**Using biaxial strain in the (001) plane to adjust the minimum direct gap of CaZr3Pb2O9 (P4mm)**

Our task is to find the biaxial strain in the (001) plane that brings the minimum direct gap of CaZr3Pb2O9 (P4mm) to 3.18 eV, within 0.01 eV. Each trial is a calculation with PBEsol, run in VASP. The available settings are limited to -1.5, -1, -0.5 and 0 %. Other settings cannot be computed.

A first calculation at 0 % gives 3.08 eV. The opening run, at one extreme of the settings, fell short of the target. Because of this, only settings on one side are left. We try -1 % next and obtain 3.18 eV. We are now within the tolerance, and the search is complete.